**The minimum direct gap of crystals that contain silicon and a search for a chosen value**

My aim was to find a crystal among 13 crystals that contain silicon with a minimum direct gap of 6.05 eV, allowing a deviation of 0.20 eV. Each candidate was calculated separately with r2SCAN+rVV10 in VASP 6.6.1. The atomic positions and cell shapes come from a relaxation that I had done before with PBE.

The table below lists the mean atomic mass of each candidate, which was already known.

| candidate | structure | mean atomic mass (u) |
|---|---|---|
| Mg2SiSnN4 | I-4 | 31 |
| Si3Ge | C2/m | 39 |
| SiGeN2O | Cc | 29 |
| Sc2Si2O7 | C2/m | 23 |
| SiGe5 | P3m1 | 65 |
| SiO2 | C222_1 | 20 |
| ZnSiO3 | C2/m | 28 |
| TiSiO4 | Cmmm | 23 |
| Zr2SiGeO8 | Cmm2 | 34 |
| Si3GeO8 | Cmmm | 24 |
| SiO2 | P6_222 | 20 |
| SiGe5N8 | F-43m | 36 |
| ZnSiO3 | R-3 | 28 |

For crystals that contain silicon, earlier results suggest that the minimum direct gap is mostly smaller when the mean atomic mass is higher. I used this rule to pick candidates.

I started with SiGe5N8, which gave 2.31 eV. Since the result was below the target, I moved to a lower mean atomic mass and tried SiO2 (P6_222) (20 u), which gave 6.11 eV. I took this crystal as the answer, having made two runs.